Among 8 crystals of space group R3m that contain sulfur, we look for a minimum direct gap of 3.390 eV. Anything within 0.050 eV will do. The minimum direct gap comes from PBE+D3(BJ) calculations in VASP, done for one candidate after another.

The table below lists the mean atomic mass of each candidate. These values are already known.

```
candidate   mean atomic mass (u)
La4Te3S3                   103.5
Sb3AsTe5S                  111.0
WMoS4                       68.0
Bi4Te3S3                   131.5
NaHS                        18.7
Al4TeSeS2                   47.3
Sc3InSe3S3                  58.3
CdZnS2                      60.5
```

Among crystals of space group R3m that contain sulfur, a higher mean atomic mass mostly goes with a smaller minimum direct gap. This guides our choice. The first candidate is WMoS4. Its minimum direct gap comes out at 1.562 eV. To bring the value up, the next candidate has a lower mean atomic mass: NaHS (18.7 u). The result is 3.385 eV. This crystal is the one we were looking for.